Using HSE06@PBE in GPAW 26.7.0, we look for the pressure that brings the minimum direct gap of Si (Cmcm) to 1.068 eV, allowing a tolerance of 0.008 eV. All calculations start from crystal structures that were first relaxed with PBE. Calculations are available only at the following settings: 0, 2, 4, 6 and 8 GPa.

The search opens with a run at 6 GPa, which gives 1.010 eV. Being below the target, this result calls for a second run to fix the direction. At 2 GPa, the value is 1.092 eV.

A straight line through the last two runs reaches the target at about 3.2 GPa. The nearest available setting is 4 GPa, which gives 1.050 eV. It is not possible to reach 1.068 eV within the tolerance with the available settings. The two neighbouring settings 2 GPa and 4 GPa give results on either side of it, the closer being 4 GPa at 1.050 eV. Taking a straight line between them, the target would correspond to about 3.1 GPa.